Elastic constant C12 across crystals of space group P3m1: search for a target value

Among 8 crystals of space group P3m1, we look for one whose elastic constant C12 equals 236.55 GPa, within 2.00 GPa, calculating one candidate after another with vdW-DF-C09 in SIESTA 5.4.2.

The following table lists the volume per atom for each candidate, taken from earlier calculations.

| candidate | volume per atom (Å³) |
|---|---|
| Ga2InSbAs2 | 27.266 |
| BaCd2TeC | 25.204 |
| MgSnN2 | 14.485 |
| Ge3Te2Se | 25.930 |
| Zn2TeSe | 25.279 |
| InBN2 | 10.586 |
| Ge3C | 17.584 |
| GaBP2 | 16.006 |

For crystals of space group P3m1, earlier results indicate that the volume per atom and the elastic constant C12 mostly move in opposite directions. The search therefore picks candidates by their volume per atom.

A calculation on Zn2TeSe opens the search and returns 52.35 GPa.

Since the value is too low, the next choice is InBN2, with a smaller volume per atom of 10.586 Å³. The calculation returns 235.45 GPa.

This crystal matches the target of 236.55 GPa, so no further candidate is needed.